# Looking through point defects in crystals that contain zirconium for the right defect formation energy

Which of these 13 point defects in crystals that contain zirconium has a defect formation energy of 8.823 eV, within 0.700 eV? We calculate the defect formation energy one candidate at a time with PBEsol in VASP.

We already have the outward shift of the neighbours for all candidates from earlier work, as follows.

| candidate | crystal structure | defect | mean outward shift of neighbours (Å) |
|---|---|---|---|
| ZrZn4As2P2 | P4/mmm | As vacancy (4-fold site), cell of 35 atoms | 0.21 |
| ZrTiO4 | I-4m2 | Zr vacancy, −1% biaxial strain in the (001) plane, cell of 29 atoms | 0.16 |
| ZrHf2TiO8 | P-42m | Hf vacancy, cell of 23 atoms | 0.24 |
| Zr3TiO8 | I-42m | Ti-on-Zr antisite (8-fold site), cell of 24 atoms | -0.07 |
| Zr2HfN3 | Cmcm | Zr-on-Hf antisite, cell of 24 atoms | 0.03 |
| Ba3ZrTi2O9 | Cmm2 | Ba vacancy (site 2 of 2), cell of 29 atoms | 0.07 |
| ZrTiPb2O6 | P4mm | O vacancy (next to 2 Ti), cell of 29 atoms | 0.16 |
| ZrMn2 | cubic Laves | Mn-on-Zr antisite, cell of 24 atoms | -0.05 |
| Zr2HfNb3N6 | Amm2 | Hf-on-Nb antisite (site 1 of 3), cell of 24 atoms | 0.02 |
| Zr2SiGeO8 | I-4 | Zr vacancy (site 2 of 2), cell of 23 atoms | 0.20 |
| Zr4AlInN2 | P-6m2 | Al-on-In antisite, −2% biaxial strain in the (0001) plane, cell of 32 atoms | -0.01 |
| ZrTiN2 | R-3m | Ti-on-Zr antisite, cell of 32 atoms | -0.06 |
| Zr2HfTiO8 | Pm | O vacancy (site 6 of 8), cell of 23 atoms | -0.03 |

Earlier results for point defects in crystals that contain zirconium show that those with a larger outward shift of the neighbours mostly have a higher defect formation energy. We use this to guide the choice.

Starting with the Hf vacancy in ZrHf2TiO8, we get a defect formation energy of 17.289 eV. The value is too high, so we went for the Ba vacancy in Ba3ZrTi2O9, which has a smaller outward shift of the neighbours of 0.07 Å. It gives 8.924 eV. With that, we have found the crystal we wanted, and no further candidates need checking.